Question: which of 9 crystals that contain selenium has a volume per atom of 26.1 Å³, within 0.4 Å³? The volume per atom is calculated for one candidate at a time, with rVV10 in the unnamed code.

The mean atomic mass, already known, is listed for each candidate:

```
candidate           mean atomic mass (u)
ZrTiSe2S2 (P2_1/m)                    60
WMo3SeS7 (Cm)                         65
Sn3Pb3Te3SeS2 (Cm)                   125
Ge4TeSeS2 (Pm)                        70
Pb2Te5SeC (P3m1)                     127
WSe2 (P6_3/mmc)                      114
ZrSeS (P3m1)                          67
In8MoSe6S (P3m1)                      95
Pd2TeSeS2 (P2_1)                      81
```

Choice of candidate uses a trend from earlier results: among crystals that contain selenium, those with a higher mean atomic mass mostly have a larger volume per atom.

Run 1 is Sn3Pb3Te3SeS2. Result: 31.1 Å³. Since the value is too high, a crystal with a lower mean atomic mass is chosen next. This is Pd2TeSeS2, with 81 u, and it gives 22.7 Å³. By a straight-line estimate the target lies at a mean atomic mass of about 99 u. Next is In8MoSe6S (95 u), the closest left: 29.4 Å³. After three runs, still no crystal found. Target: 26.1 Å³. Going by the results and the search rule, the mean atomic mass of the wanted crystal should lie between 81 u and 95 u. None of the remaining candidates lies there. The nearest result was that of In8MoSe6S, 29.4 Å³.